We look for the biaxial strain in the (001) plane at which CdTe (zinc blende) has a maximum zone-centre phonon frequency without LO shift of 145.51 cm⁻¹. A result within 0.50 cm⁻¹ of this counts as a match. All runs use PBE+D3(BJ) in CP2K 2026.2. It helps to know from the start that runs are possible only at -2.4, -1.2, 0, +1.2 and +2.4 % and at no setting in between.

We begin at -1.2 %. This first run gives 150.04 cm⁻¹. We are too high so far. A single run does not show which way to go, so a second run at 0 % is needed. It gives 146.63 cm⁻¹. The value moved toward the target without reaching it. The next run goes further, to +1.2 %, and gives 145.45 cm⁻¹. We have reached 145.51 cm⁻¹ within the tolerance, and the search ends here.